Which of the crystals of space group P-1 comes closest to the target band gap

Which of 12 crystals of space group P-1 has a band gap of 0.9 eV, within 0.1 eV? To answer this, we calculated the band gap of the candidates one at a time, with PBE+D3(BJ) in VASP. As a starting point, the mean nearest-neighbour distance of each candidate, obtained in earlier calculations, is given in the table below.

| candidate | mean nearest-neighbour distance (Å) |
|---|---|
| LiAgAu2Br8 | 2.5261 |
| ZrHfCl8 | 2.3855 |
| ReWSe4 | 2.5190 |
| CuC2S2N2 | 1.4079 |
| As2S3 | 2.2821 |
| SbI3Cl8 | 2.4441 |
| Sn3Se4S2 | 2.6472 |
| Re3Se4Cl | 2.4834 |
| RbBH8O7 | 1.1881 |
| ZrTiCl8 | 2.3254 |
| SbI3F8 | 2.0102 |
| AgSbCl4 | 2.5482 |

Among crystals of space group P-1, a larger mean nearest-neighbour distance has generally gone together with a smaller band gap in earlier results, so the search was steered accordingly.

1. The search opened with ZrTiCl8, which gave 2.5 eV.
2. With the value above the target, we moved to Sn3Se4S2, whose mean nearest-neighbour distance of 2.6472 Å is larger, and found 0.6 eV.
3. A straight line through the last two results puts the target at a mean nearest-neighbour distance of about 2.5964 Å. Of the remaining candidates, AgSbCl4 comes nearest with 2.5482 Å, and it gave 0.0 eV.
4. The calculation for AgSbCl4 did not follow the rule of thumb and led away from the target, so the mean nearest-neighbour distance cannot be the whole story. We pressed on with the remaining candidates. With the value below the target, we moved to ZrHfCl8, whose mean nearest-neighbour distance of 2.3855 Å is smaller, and found 3.6 eV.
5. From a linear estimate based on the last two results we expected the target near a mean nearest-neighbour distance of 2.5075 Å, so we took ReWSe4, the closest remaining candidate at 2.5190 Å, and obtained 0.0 eV.
6. A linear estimate from the latest two points places the target at a mean nearest-neighbour distance of about 2.4856 Å, and Re3Se4Cl, whose mean nearest-neighbour distance of 2.4834 Å is closest among those left, gave 0.9 eV.

The search therefore stopped with this crystal as the one being looked for.